# Selection from crystals that contain tantalum by volume per atom

The aim was to find which of 16 crystals that contain tantalum had a volume per atom of 12.377 Å³, within 0.300 Å³. The volume per atom was calculated for one candidate at a time with PBEsol in VASP. For all candidates the mean atomic mass was known in advance:

```
candidate          mean atomic mass (u)
Ta2MoN3 (P-6m2)                    83.3
Ba2TaAlO6 (Fm-3m)                  57.9
TaAg (P4/nmm)                     144.4
TaVBe2C2 (P-6m2)                   45.7
LaTaPb2O6 (C2/m)                   83.0
Li3TaO4 (I-43m)                    33.2
TaGaCu4O8 (I-4m2)                  45.2
HfTa2Si2Ge4 (P2)                   98.6
HfTa2Nb2N5 (R-3m)                  79.6
Ta2CoCu (P4/mmm)                  121.1
Ta3NbC4 (Pm-3m)                    85.5
TaNb5C6 (P-62m)                    59.8
KTa3O8 (Pmmn)                      59.2
Ta4Co7Cu (C2/m)                   100.0
Ta3Cu2 (I4/mmm)                   134.0
Pr2Ta2O9 (C2/m)                    60.6
```

The choice was guided by earlier results for crystals that contain tantalum, in which a higher mean atomic mass mostly went with a larger volume per atom.

The first candidate was KTa3O8, with a volume per atom of 15.540 Å³. Being too high, the result pointed to a lower mean atomic mass. Li3TaO4 (33.2 u) was calculated next and gave 9.260 Å³. By a straight line through the last two points, the target lay at a mean atomic mass of about 46.1 u. Among the remaining candidates TaVBe2C2 was nearest (45.7 u) and gave 8.501 Å³. With TaVBe2C2, the result moved away from the target despite its mean atomic mass. The rule of thumb did not hold here, and the search went on. Since the value fell short of the target, Ba2TaAlO6, with its higher mean atomic mass of 57.9 u, was taken next, giving 12.638 Å³. That result was within the tolerance, and the search among the crystals ended with this one.